What strain along [010] under uniaxial stress brings GeS (Pnma) to the wanted uniaxial stress

At which strain along [010] under uniaxial stress does the uniaxial stress of GeS (Pnma) reach 1.1 GPa, within 0.1 GPa? Calculations with rev-vdW-DF2 in VASP answer this. We are restricted to runs at -2, -1, +1 and +2 %.

A first run is made at -2 %, and it gives -1.2 GPa. It is known that more stretching needs more tensile stress. Since the value so far is too low, this points the search toward -1 %, and that setting gives -0.6 GPa. The linear estimate from the last two runs is about +1.8 %. The closest setting we can use is +2 %, and there the result is 1.2 GPa. No more runs are needed, since this result is within the tolerance of the target.

Here are all the runs in the sequence in which they were done.

```
strain (%)  uniaxial stress (GPa)
-2                           -1.2
-1                           -0.6
2                             1.2
```